## Which share of Cd replaced by Mg gives Cd6Te3Se2S (Cm) the formation energy I wanted

I searched for the share of Cd replaced by Mg at which the formation energy of Cd6Te3Se2S (Cm) comes to -1.055 eV/atom, with a tolerance of 0.030 eV/atom, running PBE in VASP. I can only run the calculations at 0, 16.7, 66.7, 83.3 and 100 %, so the answer has to come from one of those settings.

First I tried 0 %. That gives -0.517 eV/atom. With the first run placed at one end of the range of settings and its result too high, all remaining candidates lie on a single side. Among them, 66.7 % comes next, and it gives -0.870 eV/atom. The change was in the right direction, just too small, so the next run was at 100 %, which gives -1.063 eV/atom. So 100 % does it, with -1.063 eV/atom, close enough to -1.055 eV/atom. It took three runs.